I want to find the biaxial strain in the (0001) plane at which MgZnSe2 (R-3m) has a volume per atom of 19.710 Å³, to within 0.050 Å³. The runs use PBEsol in GPAW. For reference, the settings that can be run are -1, 0, +1 and +2 %. Values in between cannot be computed directly.

First run: at +2 %, the value is 19.808 Å³. So far the result is too high. It is known that stretching a crystal usually gives it more volume. That points to +1 % as the next setting, and it gives 19.548 Å³. The available settings do not allow a result within the tolerance of the target. The two neighbours +1 % and +2 % bracket the target of 19.710 Å³, but both miss it. The better of them is +2 %, with 19.808 Å³. Drawing a straight line between their results, the target is reached at about +1.6 %.